# Search among crystals of three elements for a set band gap

Which of 11 crystals of three elements has a band gap of 1.89 eV, within 0.20 eV? We calculate the band gap one candidate at a time with G0W0@PBE in VASP. Structures used here come from earlier relaxations with PBE.

The mean atomic masses of the candidates, known in advance, are:

| candidate | mean atomic mass (u) |
|---|---|
| Si2CO6 (C2) | 18.2 |
| YIn2N3 (Immm) | 60.1 |
| Zn3CdF8 (Pm-3m) | 38.4 |
| GeCO4 (F-43m) | 24.8 |
| MgCN2 (R-3m) | 16.1 |
| Al5GaAs6 (Pmm2) | 54.5 |
| ZrSi5C6 (P3m1) | 25.3 |
| LaAlO3 (P3m1) | 42.8 |
| LiZnAs (half-Heusler) | 49.1 |
| Ga3As2P (I-4m2) | 65.0 |
| YInN2 (P3m1) | 57.9 |

Candidates are chosen using a trend seen in earlier results for crystals of three elements. Those with a higher mean atomic mass mostly show a smaller band gap.

The calculation for YInN2, the first candidate, yields a band gap of 1.04 eV.

Too low. The next choice is Al5GaAs6, whose mean atomic mass of 54.5 u is lower, and its result is 1.97 eV.

This is within the tolerance, so this crystal is the one sought.